## Biaxial strain in the (100) plane as a route to a target strain normal to the plane in Al2SiO5 (Pnma)

Calculations with SevenNet-0 in SevenNet serve to find the biaxial strain in the (100) plane that brings the strain normal to the plane of Al2SiO5 (Pnma) to 3.0 %, to within 0.3 %. Calculations are available only at -3, -1.5, +1.5 and +3 %, so the answer must be chosen from these settings.

Starting at +1.5 % gives -1.6 %. The value so far is too low. Since a crystal that is stretched in a plane usually gets thinner across it, the next run uses -3 %, which gives 3.2 %. The target of 3.0 % is thereby reached within the tolerance, after two runs in total. Interpolation between the runs puts the exact value of 3.0 % at about -2.81 %.